**A crystal with a given formation energy among crystals that contain lithium**

Calculations with SevenNet-0 in SevenNet 0.13.0 are run on 9 crystals that contain lithium, one after the other, until one has a formation energy of -1.709 eV/atom within 0.050 eV/atom.

The following table gives the mean nearest-neighbour distance of every candidate. The values come from earlier calculations.

| candidate | structure | mean nearest-neighbour distance (Å) |
|---|---|---|
| Li2AgAuPd2O4 | Pmm2 | 2.0705 |
| Ba3LiN | P6_3/mmc | 3.0279 |
| LiSbSeO | R3m | 2.4974 |
| Li3AsO4 | I4/mmm | 1.9249 |
| K2LiF6 | P-62m | 2.3748 |
| Li2AgAuO2 | Fmmm | 2.0328 |
| Li2NbSe2 | P-4m2 | 2.6009 |
| Li3AgO3 | P4_2/mnm | 1.9642 |
| Li2NbPO6 | R3 | 1.8308 |

Among crystals that contain lithium, earlier results link a larger mean nearest-neighbour distance to a higher formation energy in most cases. We use this to choose.

The search begins with Ba3LiN. The calculated formation energy is -0.315 eV/atom. This is too high. A crystal with a smaller mean nearest-neighbour distance is next: Li2AgAuPd2O4, with 2.0705 Å. It gives -0.671 eV/atom. The result exceeds the target. We move to Li3AsO4, with a smaller mean nearest-neighbour distance of 1.9249 Å, and get -1.722 eV/atom. This is the crystal sought. The search ends after three runs.